Goal: find the share of Se replaced by Te at which TiSe3 (P2_1/m) has a density of 5.51 g/cm³, give or take 0.06 g/cm³. Method: r2SCAN+D3(BJ) in GPAW. The runs are limited to the following settings: 0, 33.3, 50, 83.3 and 100 %.

Run 1 at 50 % comes out at 6.14 g/cm³. The value is above the target, but one run says nothing about the slope. A second run at 83.3 % gives 6.55 g/cm³. Moving away from the target means turning back. At 0 % the result is 5.50 g/cm³. This one is inside the tolerance, and the search ends with three runs. An interpolation between runs puts exactly 5.51 g/cm³ at about 0.8 %.